Finding the biaxial strain in the (111) plane that gives SiPbO3 (cubic perovskite) the wanted volume per atom

Question: which biaxial strain in the (111) plane brings the volume per atom of SiPbO3 (cubic perovskite) to 10.429 Å³, within 0.030 Å³? We use PBE calculations in Quantum ESPRESSO 7.5 to find out. Only the settings -1.6, -0.8, 0, +0.8 and +1.6 % can be used for the runs.

The first run is at 0 %. It gives 10.517 Å³. The value so far is too high. Since stretching a crystal usually gives it more volume, we move to -1.6 %. It gives 10.233 Å³. A straight line through the last two runs reaches the target at about -0.50 %. The nearest available setting is -0.8 %. It gives 10.374 Å³. The target 10.429 Å³ lies between the results for -0.8 % and 0 %. These two settings are neighbours. Neither result is within the tolerance. The closest is -0.8 %, with 10.374 Å³. A straight line between the two results reaches the target at about -0.49 %.